A mean nearest-neighbour distance of 2.40 Å, within 0.03 Å, is the target. The 13 candidates are crystals of space group P4/mmm, and each is calculated individually with PET-OMat-S in UPET 0.3.1. The candidates and their known mean atomic masses are listed below.

```
candidate   mean atomic mass (u)
Al4CuRu                       45
Ti4CoNiRh2                    64
KLaZr2Se6                     83
Sn4Te2SeS                    105
V3Re                          85
IrRuSi4                       68
W3MoO12                       52
TiAlN2                        26
Hg4TeSe2S                    140
Ta2SiC                       100
Ni2PdRuSi8                    46
ReW3                         184
CsYTi2O6                      41
```

The choice of candidates rests on earlier results for crystals of space group P4/mmm. In these, the mean nearest-neighbour distance is mostly larger where the mean atomic mass is higher.

Beginning with Ti4CoNiRh2, the calculated mean nearest-neighbour distance is 2.65 Å.

Since the result is too high, TiAlN2 is chosen next for its lower mean atomic mass of 26 u. It yields 2.08 Å.

A straight line through the last two points indicates a mean atomic mass of about 47 u, and Ni2PdRuSi8, whose mean atomic mass of 46 u is the nearest among the rest, returns 2.38 Å.

The target was 2.40 Å, and this result lies within the tolerance. This crystal is therefore the one that was sought.